At which share of S replaced by O does the volume per atom of CaS (rock salt) reach 21.18 Å³, within 0.50 Å³? Calculations with PBE in VASP answer this. Calculations can only be carried out at the following settings: 0, 25, 50, 75 and 100 %.

At 0 %, the first calculation gives 23.27 Å³. Next comes 50 %, which gives 19.19 Å³. It is chosen because the first run, made at the extreme setting, gave a value that was too high, so only settings on the opposite side are left to try. From a straight line through the two latest points, the target should be near 26 %. At 25 %, the nearest possible setting, we get 21.34 Å³. This is within the tolerance of the target, so the search ends here.